### Finding the biaxial strain in the (001) plane that gives RuTe2 (Pa-3) a set mean nearest-neighbour distance

The biaxial strain in the (001) plane is sought at which the mean nearest-neighbour distance of RuTe2 (Pa-3) comes to 2.6838 Å (tolerance 0.0005 Å). Method: PBE in the unnamed plane-wave code. The search is restricted to the settings 0, +1, +2 and +3 %.

The first run, at 0 %, gives 2.6754 Å. The current value is too low. As stretching a crystal usually moves its atoms apart, +1 % is the setting to try next. It gives 2.6791 Å. The last two runs, joined by a straight line, point to about +2.3 %. At +2 %, the closest available, the result is 2.6824 Å. The trend is right but too small, so +3 % follows and gives 2.6851 Å. The target 2.6838 Å lies between the results for +2 % and +3 %, but neither is within the tolerance. Closest is +3 %, with 2.6851 Å. A straight line between the two reaches the target at about +2.5 %.